We search for the biaxial strain in the (100) plane that brings the mean nearest-neighbour distance of Zn3WN4 (Pmn2_1) to 1.936 Å ± 0.001 Å. All runs use PET-OMat-S in UPET. The available settings are -3.6, -2.4, -1.2 and 0 %. No other settings can be run.

First run: 0 %, giving 1.947 Å. The last result is too high, and stretching a crystal usually moves its atoms apart. The next setting is -1.2 %. It yields 1.941 Å. A linear estimate from the last two runs puts the target near -2.2 %. We run at -2.4 %, the closest setting, and get 1.936 Å. This lies within the tolerance. The search stops here, after three runs.

Runs, in the order they were made:

```
strain (%)  mean nearest-neighbour distance (Å)
0                                         1.947
-1.2                                      1.941
-2.4                                      1.936
```